### The in-plane stress of Ni2SiGe (Pmc2_1) as a function of biaxial strain in the (010) plane

Using PBE in VASP, we search for the biaxial strain in the (010) plane at which Ni2SiGe (Pmc2_1) has an in-plane stress of 1.47 GPa, to within 0.30 GPa. Calculations are available only at -1, -0.5, +0.5 and +1 %.

At −0.5 %, the first calculation yields −1.34 GPa. It is known that more stretching needs more tensile stress. As the result was too low, the search moved to +1 % and obtained 2.52 GPa. A straight line through the two most recent points meets the target near +0.59 %. The run at +0.5 %, the nearest possible setting, yields 1.29 GPa. With this, the search for 1.47 GPa is complete after three runs.